The objective is a density of 5.4 g/cm³ for BN (zinc blende), to within 0.1 g/cm³, by adjusting the share of B replaced by Ga. Each run is a PBEsol calculation in VASP 6.6.1. Only the following settings can be evaluated: 0, 25, 50, 75 and 100 %.

The starting point is 25 %. The result there is 4.6 g/cm³. With the value too low and only one run available, the correct direction is unknown. A run at 50 % gives 5.4 g/cm³. The result is close enough to the target, and the search stops after two runs.